The following question is considered: which of 8 crystals that contain gold has a phonon-limited hole mobility at 300 K of 28.28 cm²/(V s), within 3.00 cm²/(V s)? The phonon-limited hole mobility at 300 K is obtained with r2SCAN in VASP, one candidate after another. Mobilities combine HSE06 bands (VASP) with GGA electron–phonon couplings (Quantum ESPRESSO). For each candidate, the band gap has already been calculated. The values are given below.

```
candidate              band gap (eV)
GaAuS2 (R-3m)                    1.0
HfAlAu (half-Heusler)            0.8
HfGaAu (half-Heusler)            0.7
Ba2AuP (Heusler)                 0.9
Ca2AuP (Heusler)                 0.6
InAuS2 (R-3m)                    1.3
Ba2AuAs (Heusler)                0.8
AlAuS2 (R-3m)                    2.0
```

In earlier results for crystals that contain gold, the phonon-limited hole mobility at 300 K mostly falls as the band gap rises, a larger band gap going with a lower phonon-limited hole mobility at 300 K. This trend guides the selection.

1. For the first candidate, Ba2AuAs, the calculation gives 110.43 cm²/(V s).
2. This result is too high, so a crystal with a larger band gap is taken next: Ba2AuP, with a band gap of 0.9 eV. It gives 97.55 cm²/(V s).
3. If the last two results are joined by a straight line, the target corresponds to a band gap of about 1.4 eV. Among the remaining crystals, InAuS2, at 1.3 eV, lies nearest. It yields 30.09 cm²/(V s).

With this, the crystal that was sought has been found.